At what pressure does the Debye temperature of BeTe (zinc blende) come to 344.8 K, within 0.7 K? The runs below, done with PBEsol in Quantum ESPRESSO 7.5, answer this. I should say that runs are possible at 0, 2, 4 and 6 GPa and at nothing in between.

Starting at 0 GPa, the result was 333.1 K. Next comes 2 GPa, with a result of 338.4 K. The reason for this choice is that the first run, at an end of the available settings, gave a value that was too low, which leaves only one side open. Going by a straight line through the last two points, the target should be reached near 4.4 GPa. The nearest available setting, 4 GPa, gave 342.9 K. The direction was right, but the step was too small. The next run, at 6 GPa, gave 346.5 K. The closest result comes from 6 GPa, at 346.5 K, and it still lies outside the tolerance. The target of 344.8 K sits between the results for 4 GPa and 6 GPa, two neighbouring settings, and a straight line between those results would reach it at about 5.1 GPa.

The runs described so far are listed below in the order they were made.

| pressure (GPa) | elastic Debye temperature (K) |
|---|---|
| 0 | 333.1 |
| 2 | 338.4 |
| 4 | 342.9 |
| 6 | 346.5 |